The aim is to find, among 10 crystals of space group I-4m2, one with a Fermi velocity of 12.7 ×10⁵ m/s within 0.4 ×10⁵ m/s. Candidates are calculated one by one using WC in SIESTA. The volume per atom of each candidate is known from earlier calculations and is listed below.

| candidate | volume per atom (Å³) |
|---|---|
| InAgAu2 | 18.08 |
| SiSn | 21.66 |
| InSi | 21.15 |
| TiSi | 15.62 |
| SiGe | 17.09 |
| MnFePd2 | 13.62 |
| PtSi | 15.51 |
| InNiAu2 | 16.35 |
| GaSi | 16.88 |
| MnFePt2 | 13.86 |

Earlier results for crystals of space group I-4m2 show that those with a larger volume per atom mostly have a higher Fermi velocity, and this guides the choice of the next candidate.

The calculation for InAgAu2, the first candidate, yields a Fermi velocity of 11.2 ×10⁵ m/s.

Since the value is too low, InSi is tried next because of its larger volume per atom of 21.15 Å³. Its result is 10.4 ×10⁵ m/s.

The result for InSi moved away from the target, contrary to the rule of thumb, so the volume per atom does not determine the outcome on its own. The search continues. Since the value is too low, SiSn is tried next because of its larger volume per atom of 21.66 Å³. Its result is 12.5 ×10⁵ m/s.

The value is close enough to 12.7 ×10⁵ m/s, so this is the crystal required.